Finding the pressure that gives ZrRuP (Pnma) a chosen density

Using the unnamed code with PBEsol, we search for the pressure giving ZrRuP (Pnma) a density of 8.59 g/cm³, within 0.02 g/cm³. Any run has to use one of -2, -1, 0, 0.3, 0.7, 1.5, 3, 5, 7.5 and 10 GPa.

First, at 5 GPa: 8.44 g/cm³. It is known that pressure raises the density. As the current value is too low, the search moves to 10 GPa and obtains 8.60 g/cm³. The target of 8.59 g/cm³ is thus met within the tolerance after two runs. Between the runs, an interpolation puts exactly 8.59 g/cm³ at about 9.688 GPa.